A crystal with the wanted longitudinal speed of sound among crystals that contain silicon

Among 15 crystals that contain silicon, I look for one with a longitudinal speed of sound of 6.69 km/s, within 0.10 km/s, calculating one candidate at a time with PET-OMAD-S in UPET 0.3.1. We already have the mean nearest-neighbour distance for every candidate from earlier calculations. They are:

```
candidate	mean nearest-neighbour distance (Å)
SiSn3 (P-4m2)	2.672
ZrTiV2Si4 (Pm)	2.459
NbW2Si4Ge2 (C2/m)	2.615
ZrSi2Ge3 (Cm)	2.441
HfPtRuSi2 (I-4m2)	2.462
Si5Ge4Sn3C4 (P3m1)	2.162
NaGaSi (P4/nmm)	2.753
SrMgSi (P4/nmm)	2.943
ZrSi2Ge2C (Cm)	2.101
TiNb3Si2C6 (P3m1)	1.982
CaCu2Si2 (I4/mmm)	2.509
Mg4Si2GeSnN8 (P1)	1.869
ZrHfTi2Si4Ge4 (C2)	2.629
ZrBeSi (P6_3/mmc)	2.361
ZrSiGeC (R3m)	2.084
```

The choice follows a trend from earlier results for crystals that contain silicon: a larger mean nearest-neighbour distance mostly comes with a lower longitudinal speed of sound.

1. First comes ZrSi2Ge2C. Its longitudinal speed of sound is 5.33 km/s.
2. The result falls short, so a crystal with a smaller mean nearest-neighbour distance comes next. For Mg4Si2GeSnN8 (1.869 Å) I get 8.09 km/s.
3. Going by a straight line through the last two results, the target lies near a mean nearest-neighbour distance of 1.987 Å. The closest remaining candidate is TiNb3Si2C6, at 1.982 Å, which gives 7.47 km/s.
4. Since the result lies above the target, I pick ZrSiGeC, whose mean nearest-neighbour distance is larger at 2.084 Å. It gives 5.45 km/s.

I have no untried candidate left in the range that matters. The data and the search rule put the mean nearest-neighbour distance of the wanted crystal between 1.982 Å and 2.084 Å, yet every remaining crystal lies outside that window. TiNb3Si2C6 comes closest with 7.47 km/s.